We search 12 point defects in crystals that contain zinc for a substitution energy of -1.9 eV within 0.2 eV, calculating each candidate separately with PBEsol in GPAW 26.7.0. Earlier calculations supply these values of the distance to the site's neighbours for the candidates:

```
candidate     crystal structure                      defect  mean distance to neighbours (Å)
ZnAlGaS4                    I-4   B-doped, cell of 35 atoms                           1.9587
Zn3Cd2S5                    R3m   B-doped, cell of 30 atoms                           1.9948
Zn6Be2TeSeS6                 Pm   P-doped, cell of 32 atoms                           2.2640
ZnCdTeSe                    R3m  Ga-doped, cell of 28 atoms                           2.6729
Cu2ZnSnSe4                I-42m  Br-doped, cell of 32 atoms                           2.6774
Li3Zn                     Fm-3m  Bi-doped, cell of 32 atoms                           2.8425
Zn3SeS2                    P3m1  As-doped, cell of 24 atoms                           2.3887
SrZn2P2                   P-3m1  Al-doped, cell of 30 atoms                           2.4106
ZnGeP2                    I-42d  Sn-doped, cell of 32 atoms                           2.5674
Zn6TeSeS4                  P3m1  Bi-doped, cell of 48 atoms                           2.6049
VZn2BAs4                    I-4  Si-doped, cell of 32 atoms                           2.3549
LiZnP              half-Heusler  Mg-doped, cell of 48 atoms                           2.4986
```

In earlier results, point defects in crystals that contain zinc whose distance to the site's neighbours is larger mostly show a substitution energy that is lower. The choice of candidates relies on this. For B-doped ZnAlGaS4, the first candidate, the calculation yields 3.2 eV. That is too high, so the next candidate has a larger distance to the site's neighbours: Bi-doped Li3Zn, at 2.8425 Å. It gives -1.8 eV. That matches the target of -1.9 eV within the tolerance, and the search ends after two runs.